### Setting the change in volume per atom of MnNiRhSn (F-43m) by pressure

At which pressure does the change in volume per atom of MnNiRhSn (F-43m) come to -8.449 %, within 0.300 %? Calculations with PBEsol in VASP answer this. Only the settings 5, 10, 15 and 20 GPa can be run.

At 10 GPa, the first result is -4.862 %. With the value too high and no direction yet known, the next setting is 20 GPa. Result: -8.641 %. The result meets the target of -8.449 % within tolerance. The search ends after two runs.